## Selecting among films with (10-10) faces by surface energy

Goal: a surface energy of 3.6 J/m², within 0.1 J/m², among 14 films with (10-10) faces. Candidates are run singly with PBEsol in Quantum ESPRESSO. Earlier calculations provide the following mean nearest-neighbour distances for the candidates.

| candidate | crystal structure | film | mean nearest-neighbour distance (Å) |
|---|---|---|---|
| Ni2Ge(10-10) | P6_3/mmc | 3.4 Å | 2.33 |
| Ti2Ga(10-10) | P6_3/mmc | 11.6 Å | 2.59 |
| InN(10-10) | wurtzite | 6.1 Å | 2.06 |
| V2C(10-10) | CdI2 type | 12.4 Å | 1.99 |
| Pb(10-10) | hcp | 17.9 Å | 3.37 |
| TiNbAlC(10-10) | P-3m1 | 5.3 Å | 2.25 |
| Pd2Si(10-10) | P-62m | 11.2 Å | 2.41 |
| CrTe(10-10) | NiAs type | 14.0 Å | 2.77 |
| Sc2InN3(10-10) | P-3m1 | 8.4 Å | 2.08 |
| NaLaTe2(10-10) | R-3m | 7.9 Å | 3.07 |
| ScAuO2(10-10) | P6_3/mmc | 8.4 Å | 2.03 |
| PdSe(10-10) | NiAs type | 13.3 Å | 2.59 |
| Ti2NbAl3(10-10) | P-3m1 | 3.9 Å | 2.67 |
| Zr2TaC3(10-10) | P-3m1 | 11.2 Å | 2.18 |

The choice is guided by earlier results for films with (10-10) faces: where the mean nearest-neighbour distance is larger, the surface energy is mostly lower.

1. The search starts with ScAuO2(10-10): surface energy is 0.8 J/m².
2. The result is below target. Next is V2C(10-10), with a smaller mean nearest-neighbour distance of 1.99 Å, giving 3.6 J/m².

With this result inside the tolerance, this crystal is the answer. The search ends.